The problem is to find the strain along [001] under uniaxial stress at which the minimum direct gap of YScInN3 (Imm2) reaches 2.627 eV, within 0.010 eV. Calculations with HSE06 in VASP are used to answer it. Before these calculations, the structures were relaxed with a different method, PBEsol. Runs may be carried out at -1.5, -0.75, 0, +0.75 and +1.5 %, and at no other settings.

A first calculation at 0 % gives a value of 2.722 eV. The result lies above the target. To learn in which direction to move, we make a second run at +0.75 % and obtain 2.656 eV. We have moved the right way but have not yet gone far enough. A run at +1.5 % gives 2.587 eV. The settings +0.75 % and +1.5 % are neighbours, and their results bracket the target of 2.627 eV. Neither result, however, lies within the tolerance. The closer of the two is +0.75 %, with 2.656 eV. A straight line between the two results reaches the target at about +1.07 %.